Screening crystals with the wurtzite structure by band gap

We calculate the band gap of 12 crystals with the wurtzite structure one by one with SCAN in GPAW until one reaches 1.720 eV within 0.100 eV.

The candidates and their volumes per atom, known from earlier calculations, appear in the table.

| candidate | volume per atom (Å³) |
|---|---|
| AgI | 35.34 |
| HgTe | 34.15 |
| SiGe | 21.27 |
| BeTe | 22.43 |
| GaN | 11.69 |
| MgO | 11.74 |
| AlP | 20.47 |
| ZnS | 19.34 |
| BeSe | 17.19 |
| GaAs | 22.82 |
| GaP | 20.52 |
| BeO | 6.94 |

Among crystals with the wurtzite structure, a larger volume per atom mostly goes with a smaller band gap, according to earlier results. The search uses this to pick candidates.

The search begins with BeSe. Its band gap is 3.687 eV. The result is too high, so we move to a crystal with a larger volume per atom: GaAs, with 22.82 Å³. It gives 0.742 eV. A linear estimate from the last two results suggests a volume per atom of roughly 20.95 Å³. The closest remaining candidate is SiGe, with 21.27 Å³, whose calculation yielded 0.663 eV. For SiGe, the value moves the wrong way despite its volume per atom. So volume per atom is not the only factor, and the search continues. We are below the target and move to a smaller volume per atom: ZnS, at 19.34 Å³, yields 2.776 eV. By linear estimate from the last two results, the target lies near a volume per atom of 20.30 Å³. The closest remaining candidate, AlP at 20.47 Å³, gives 2.299 eV. The last value lies above the target, so the next candidate needs a larger volume per atom. We choose GaP (20.52 Å³), which gives 1.699 eV. This crystal is the one the search looks for, so it ends here.